# Selection of a crystal with a specified work function from films with (010) faces that contain germanium

The search concerned 12 films with (010) faces that contain germanium. A work function of 2.62 eV, with a tolerance of 0.04 eV, was to be found, and the candidates were calculated one at a time at the PBE level with GPAW 26.7.0.

The mean nearest-neighbour distance of each candidate is known from earlier calculations and is listed below.

| candidate | crystal structure | film | mean nearest-neighbour distance (Å) |
|---|---|---|---|
| Pt4SiGe(010) | C2/m | 6.0 Å | 2.439 |
| NiPdGe2(010) | P2_1/m | 5.3 Å | 2.370 |
| ZrTiGe2(010) | Amm2 | 3.9 Å | 2.688 |
| WMoSi3Ge(010) | Amm2 | 4.6 Å | 2.550 |
| W3Si5Ge(010) | Fmm2 | 20.7 Å | 2.576 |
| Pd2SiGe(010) | Pmc2_1 | 18.8 Å | 2.472 |
| TiPtSiGe(010) | Pmc2_1 | 6.5 Å | 2.485 |
| Si3Ge3SnC(010) | Cm | 5.7 Å | 2.213 |
| PtIrGe2(010) | Pmc2_1 | 18.8 Å | 2.474 |
| Ni2PtGe3(010) | – | 10 Å, Pt at the surface | 2.405 |
| NiPtSiGe(010) | P2_1/m | 5.4 Å | 2.327 |
| YGe(010) | Cmcm | 21.5 Å | 2.846 |

Earlier results for films with (010) faces that contain germanium show that those with a larger mean nearest-neighbour distance mostly have a smaller work function. This is used to guide the choice of candidates. The search was started with Ni2PtGe3(010). Its work function was found to be 4.86 eV. A result above the target was obtained, so YGe(010) was selected, having a larger mean nearest-neighbour distance of 2.846 Å. The calculation gave 2.60 eV. This crystal meets the tolerance and is recorded as the result of the search, which required two runs.